To find which of 11 crystals of two elements has an effective hole mass of 2.14 mₑ within 0.08 mₑ, I calculated the effective hole mass for one candidate at a time with LDA in SIESTA. The crystal structures were relaxed beforehand with PBEsol, not with the method used for these values. Here are the band gaps of the candidates, taken from calculations done before:

| candidate | band gap (eV) |
|---|---|
| SrF2 (Pnma) | 7.0 |
| AlP (wurtzite) | 1.8 |
| Nb2O5 (Pmm2) | 1.2 |
| CaF2 (Pnma) | 7.6 |
| BAs (zinc blende) | 1.3 |
| Y2Se3 (P-3m1) | 1.0 |
| Si3Ge2 (R3m) | 0.4 |
| AlSb (wurtzite) | 1.0 |
| HfO2 (Pca2_1) | 4.2 |
| Si7Ge3 (R3m) | 0.3 |
| AlN (wurtzite) | 4.4 |

Among crystals of two elements, a larger band gap has mostly gone together with a larger effective hole mass in earlier results, and we can use that to pick candidates.

The calculation for Y2Se3, the first candidate, gives 0.26 mₑ.

The result is below the target, so I moved to a crystal with a larger band gap, namely SrF2 (7.0 eV). That gives 2.09 mₑ.

So this crystal is the one, found after two runs.